This search covers 9 crystals of space group F-43m that contain tin. The target is a shear modulus of 36.09 GPa, within 1.00 GPa, and each candidate gets its own PET-MAD-S 1.6 run in UPET. For each candidate, the volume per atom is known from earlier calculations:

\begin{tabular}{lr}
\hline
candidate & volume per atom (Å³) \\
\hline
GeSn14C & 31.604 \\
Cu4AuSn & 14.158 \\
Li2AuSn & 17.001 \\
KAgSnF6 & 18.482 \\
LiCdPtSn & 17.295 \\
CsRbSnI6 & 44.158 \\
LiInPtSn & 18.013 \\
LiCdPdSn & 17.491 \\
CsKSnCl6 & 29.901 \\
\hline
\end{tabular}

In crystals of space group F-43m that contain tin, a lower shear modulus mostly goes with a larger volume per atom, according to earlier results. This guides the search.

1. We start with LiCdPdSn, which gives 28.75 GPa.
2. This is too low, so we pick a crystal with a smaller volume per atom: Cu4AuSn, at 14.158 Å³. It gives 36.44 GPa.

The result meets the target of 36.09 GPa, so this is our crystal.